Selection of a crystal with a target elastic constant C12 from crystals that contain cadmium

Calculations with MACE-MPA-0 in MACE 0.3.16 are used to identify which of 14 crystals that contain cadmium has an elastic constant C12 of 50.46 GPa, within 3.00 GPa. The candidates are treated one at a time.

Values of the mean nearest-neighbour distance, known from earlier calculations, are tabulated below for all candidates.

```
candidate           mean nearest-neighbour distance (Å)
Nb2Cd3Bi4 (P-43m)                                2.8280
HfCdO3 (R32)                                     2.1257
CdBi2O6 (P4_2/mnm)                               2.1717
GaCd2AgS4 (I-42m)                                2.4144
Mg4CdTeS4 (R3m)                                  2.5146
MgAl3GaCdO8 (R3m)                                1.9624
Zn4CdS5 (I-4m2)                                  2.3842
CdTe (rock salt)                                 3.0721
CdGeTeSe (R3m)                                   2.8142
Cd7Sb (P4/mmm)                                   3.1804
Cd2AgAu (Heusler)                                2.9285
Mg2ZnCdTe4 (R3m)                                 2.7786
Nb2Cd3Sb4 (P-43m)                                2.7721
Mg6CdO7 (R-3m)                                   2.1448
```

Among crystals that contain cadmium, a larger mean nearest-neighbour distance has mostly gone with a lower elastic constant C12 in earlier results, and the search makes use of this.

The search begins with Nb2Cd3Bi4, which gives 42.54 GPa. This is too low, so a crystal with a smaller mean nearest-neighbour distance is taken next: Nb2Cd3Sb4, whose mean nearest-neighbour distance is 2.7721 Å. It gives 48.82 GPa. The target is reached with Nb2Cd3Sb4, whose calculated value is 48.82 GPa, after two runs.